Tuning the maximum zone-centre phonon frequency without LO shift of AlInS3 (R3c) by biaxial strain in the (0001) plane

The aim was to find the biaxial strain in the (0001) plane at which the maximum zone-centre phonon frequency without LO shift of AlInS3 (R3c) reached 374.57 cm⁻¹, within 1.00 cm⁻¹. This was done with PBEsol calculations in Quantum ESPRESSO. Only the settings -1, 0, +1 and +2 % were available for the runs.

A first run was made at 0 % and gave 366.50 cm⁻¹. The value was too low. Since one run alone did not show which way to go, a second run followed at -1 %, giving 374.85 cm⁻¹.

This met the target within the tolerance, which concluded the search. An interpolation between the runs placed exactly 374.57 cm⁻¹ at about -0.97 %.